Among 12 boron-doped crystals, we search for one with a change in volume per atom of -1.7 % within 0.2 %. Candidates are computed one by one using GFN1-xTB in tblite.

Earlier calculations give the distance to the site's neighbours of each candidate, as listed below.

| candidate | crystal structure | defect | mean distance to neighbours (Å) |
|---|---|---|---|
| Si7Ge | P-4m2 | B-doped, −3% biaxial strain in the (001) plane, cell of 32 atoms | 2.1099 |
| GeC7 | P-43m | B-doped, cell of 64 atoms | 1.6156 |
| Si3Ge5Sn2 | I-4m2 | B-doped, cell of 30 atoms | 2.1883 |
| Si5Ge6Sn | Pmm2 | B-doped, cell of 24 atoms | 2.2171 |
| SiGe5Sn2 | I-4 | B-doped, cell of 32 atoms | 2.1822 |
| Si2Sn | P-3m1 | B-doped, cell of 24 atoms | 2.2166 |
| SiC7 | P-42m | B-doped, +0.8% biaxial strain in the (001) plane, cell of 32 atoms | 1.7279 |
| AlP | zinc blende | B-doped, cell of 54 atoms | 2.1835 |
| Ti4CN3 | P4/mmm | B-doped, cell of 32 atoms | 2.1419 |
| SiGe2Sn | R3m | B-doped, cell of 28 atoms | 2.2007 |
| Si2GeSn | P3m1 | B-doped, cell of 36 atoms | 2.2014 |
| SiGeSn | P3m1 | B-doped, cell of 36 atoms | 2.2186 |

Guided by earlier results for boron-doped crystals, in which a larger distance to the site's neighbours mostly accompanies a smaller change in volume per atom, the search picks candidates accordingly.

For B-doped SiGe2Sn, the first candidate, the calculated change in volume per atom is -3.3 %.

Next is B-doped Si7Ge, whose distance to the site's neighbours of 2.1099 Å is smaller. Its result is -1.6 %.

Since this agrees with the target of -1.7 %, the search ends with this crystal.